This section traces a search for the isotropic strain at which the pressure of ZrN (rock salt) equals -11 GPa, within 1 GPa, based on PBEsol calculations performed in the unnamed plane-wave code. No settings other than -4.79, -1.1, +1.47, +2.01 and +5.01 % were considered in the runs.

The first run, at -4.79 %, gives 54 GPa.

The current value is too high, and the physics offers a clear guide here: compressing the lattice raises the pressure. Following this, the search turns to -1.1 %, where the value is 10 GPa.

A straight line through the last two runs reaches the target at about +0.66 %. The nearest available setting is +1.47 %, which gives -11 GPa.

With the result now inside the tolerance, the search ends. It required three runs in all.